The task is to determine the strain along [001] under uniaxial stress at which the mean nearest-neighbour distance of Rb2S (antifluorite) reaches 3.3817 Å, within 0.0006 Å. This is addressed by calculations with PW91 in SIESTA. Calculations are available only at the following settings: 0, +0.75, +1.5 and +2.25 %.

The search begins at 0 %, which gives 3.3773 Å.

The value so far is too low. Since stretching a crystal usually moves its atoms apart, the next run uses +1.5 %, which gives 3.3861 Å.

Drawing a straight line through the two most recent results gives an estimate of about +0.75 %. At +0.75 %, the nearest setting available, the value is 3.3818 Å.

This meets the tolerance, and the search is complete after three runs.